## Finding a target transverse speed of sound among crystals of three elements

MACE-MPA-0 calculations in MACE are used to find, among 14 crystals of three elements, one with a transverse speed of sound of 2.9 km/s. A result within 0.1 km/s counts as a match. Candidates are calculated one by one. The table below gives the known mean atomic mass of every candidate.

```
candidate             mean atomic mass (u)
Ti5SiC6 (P31m)                          28
WSiGe (Fmm2)                            95
Na3SbO4 (P-43n)                         32
V2InN (P6_3/mmc)                        58
Zr5SnN8 (R-3m)                          49
ScGaN2 (P4/mmm)                         36
ScGaO3 (R32)                            33
CrBe2Co (Heusler)                       32
Sn4Se5S3 (Cm)                           80
ScNiP (half-Heusler)                    45
Ti2Si3C5 (R3m)                          24
In3As2P (P3m1)                          88
ZnNi12Ge3 (Im-3m)                       62
Zr3GeSn2 (Cm)                           97
```

Within crystals of three elements, the transverse speed of sound is mostly lower where the mean atomic mass is higher. Earlier results show this trend. It guides which candidate comes next. The first candidate is In3As2P. Its transverse speed of sound comes out at 2.1 km/s. The result is below the target. The next candidate should have a lower mean atomic mass. ZnNi12Ge3, at 62 u, gives 2.9 km/s. This crystal is the match. The search took two runs.